Calculations with rev-vdW-DF2 in VASP are used to find at which pressure the volume per atom of ScGaGe2S5 (P3m1) comes to 19.9 Å³, within 0.1 Å³. Runs could be performed at 0, 2, 4, 6 and 8 GPa and at no other settings.

The search begins at 2 GPa, which gives 19.2 Å³. Here the value was too low, and pressure lowers the volume per atom. The next setting chosen on that basis was 0 GPa, giving 19.9 Å³. That result is within the tolerance, and no further runs were needed.